To find the pressure that gives AuBi3 (P4/mmm) a volume per atom of 29.6 Å³ (within 0.1 Å³), I ran a series of PBEsol calculations in VASP 6.6.1. The set of settings is fixed at 0, 1, 2, 3 and 4 GPa, and runs outside that set are not possible.

A first run at 0 GPa comes out at 30.1 Å³. The value so far is too high. Since pressure lowers the volume per atom, the next setting to try is 2 GPa, which gives 29.1 Å³. A straight line through the last two runs reaches the target at about 1.0 GPa. The nearest available setting is 1 GPa, which gives 29.6 Å³. That counts as a match for the target, and the search is finished after three runs.